# Screening films with (11-20) faces for a target surface energy

The search covers 13 films with (11-20) faces. The target is a surface energy of 2.5 J/m² with a tolerance of 0.1 J/m², and each candidate is calculated singly with PBEsol in Quantum ESPRESSO. The table below lists the mean nearest-neighbour distance for each candidate. These values come from earlier calculations.

```
candidate        crystal structure   film  mean nearest-neighbour distance (Å)
GaP(11-20)                wurtzite  5.7 Å                                 2.33
AgRu(11-20)                   R-3m  8.1 Å                                 2.58
AlIn2Sb3(11-20)               P3m1  4.5 Å                                 2.70
InBAsN(11-20)                  R3m  6.9 Å                                 1.77
ZrHfCN(11-20)                  R3m  6.5 Å                                 2.13
ZrHf2CN(11-20)                 R3m  8.1 Å                                 2.14
V2AsC(11-20)              P6_3/mmc  4.6 Å                                 2.10
Ba2N(11-20)                   R-3m  7.9 Å                                 2.49
Ti(11-20)                   P6/mmm  6.8 Å                                 2.62
CaAlAs(11-20)                 P3m1  7.9 Å                                 2.63
MgCdSe2(11-20)                 R3m  8.5 Å                                 2.55
TaNbCN(11-20)                  R3m  7.8 Å                                 2.09
InAuTe2(11-20)                 R3m  4.5 Å                                 2.70
```

Earlier results for films with (11-20) faces show that the mean nearest-neighbour distance and the surface energy mostly move in opposite directions. This trend guides the choice of candidates. The search starts with MgCdSe2(11-20), which gives 0.4 J/m². The result is below the target. Moving to a smaller mean nearest-neighbour distance leads to V2AsC(11-20), whose mean nearest-neighbour distance is 2.10 Å. The calculation gives 2.5 J/m². It meets the target of 2.5 J/m² within the tolerance. The search ends after two runs.